Effect of number of layers on the band gap of MoSeS (Pnma)

Target: a band gap of 0.991 eV for MoSeS (Pnma), within 0.030 eV. Setting varied: number of layers. Method: rVV10 in the unnamed plane-wave code. Only the settings 1, 2, 3 and 4 layers can be used here, so any value in between has to be judged from these runs.

A first calculation at 1 layer returns 1.504 eV. Starting from an extreme setting, the first result was too high. Settings on that side are exhausted by definition, so we move inward to 2 layers. The result there is 1.109 eV. Since the last step moved toward the target without reaching it, we go further, to 3 layers, and obtain 0.987 eV. This is acceptably close to the target of 0.991 eV, so the search is complete.